# Finding the biaxial strain in the (001) plane that gives GeSnO4 (P2_1/c) its target band gap

The question for GeSnO4 (P2_1/c) is at which biaxial strain in the (001) plane its band gap reaches 0.711 eV, within 0.008 eV. We answer it with PBE calculations in VASP. For this study, runs are limited to -0.5, 0, +0.5 and +1 %, with nothing in between.

The first run, at 0 %, gives 0.732 eV. Since the result is too high and a single run gives no direction, we add a run at +1 %, which gives 0.656 eV. A straight line through the last two runs reaches the target at about +0.28 %. The nearest available setting is +0.5 %, which gives 0.692 eV. No setting hits the target. The target of 0.711 eV falls between the results for 0 % and +0.5 %, but neither lands within the tolerance. The closest is +0.5 %, at 0.692 eV. A straight line between the two puts the target at roughly +0.26 %.

Here is the full list of runs described above, in order:

| strain (%) | band gap (eV) |
|---|---|
| 0 | 0.732 |
| 1 | 0.656 |
| 0.5 | 0.692 |